For MgAl2C2 (P-3m1), the task is to locate the strain along [11-20] under uniaxial stress that gives a phonon-limited electron mobility at 300 K across the stress of 190.01 cm²/(V s), with a tolerance of 4.00 cm²/(V s). The runs are done with PBEsol in Quantum ESPRESSO 7.5. For the mobility, the bands were fitted to HSE06 in VASP, and the electron–phonon couplings come from a GGA in Quantum ESPRESSO. Runs exist for -1, 0, +1 and +2 % and for no other settings, so the question has to be answered on this grid.

Our first run is at -1 %. It gives 227.55 cm²/(V s). Since the first run, made at the end of the range, gave a value that was too high, every setting that could lower it lies on the same side. We take 0 % next and find 218.11 cm²/(V s).

The direction is right, but the target has not been reached. The next run, at +1 %, yields 188.06 cm²/(V s). With this value inside the tolerance, the search is complete after three runs. An interpolation between the runs suggests that the value would be exactly 190.01 cm²/(V s) at about +0.94 %.